One of 10 crystals of space group I-42m is wanted whose minimum direct gap is 4.1 eV within 0.1 eV. The minimum direct gap comes from r2SCAN runs in GPAW, one crystal per run. The mean atomic mass of each candidate is already known:

| candidate | mean atomic mass (u) |
|---|---|
| Zn4Te3Se | 90.41 |
| Mg2AlCuTe4 | 81.19 |
| Mg2AlAgSe4 | 62.42 |
| K3TaO8 | 35.52 |
| CaHf2PbO6 | 70.03 |
| KLaHf2O6 | 63.10 |
| ZrAl2PbO6 | 44.84 |
| HfZnCu2Se4 | 85.86 |
| AlCd2AuTe4 | 119.90 |
| CaCu2GeTe4 | 93.77 |

The mean atomic mass serves as a guide here, since earlier results for crystals of space group I-42m show that a higher mean atomic mass mostly comes with a smaller minimum direct gap.

The first candidate is Mg2AlAgSe4, with a minimum direct gap of 2.4 eV.

Too low, so next comes a crystal with a lower mean atomic mass: K3TaO8, at 35.52 u. It gives 4.0 eV.

This crystal matches the target value 4.1 eV, so the search stops after two runs.